We now use tblite and GFN1-xTB to find out at what share of Ag replaced by Cu the mean nearest-neighbour distance of AgBr (zinc blende) comes to 2.5346 Å, allowing a tolerance of 0.0060 Å. You cannot pick any setting you like, though. A run can be carried out at 0, 25, 50, 75 and 100 % only.

At 25 %, the first run comes out at 2.5958 Å.

Too high, then. One run alone does not show the direction, so we also run at 50 %, which gives 2.5712 Å.

That step was in the right direction but fell short, so we continue to 100 %, which gives 2.5153 Å.

Using a linear estimate based on the last two runs, the target should lie at about 83 %. We try 75 %, the nearest available setting, which gives 2.5458 Å.

No setting meets the tolerance. The target of 2.5346 Å falls between the results for 75 % and 100 %, which are next to each other in the list of settings. Of these, 75 % comes closest, giving 2.5458 Å. Drawing a straight line between the two results suggests the target would be reached at roughly 84 %.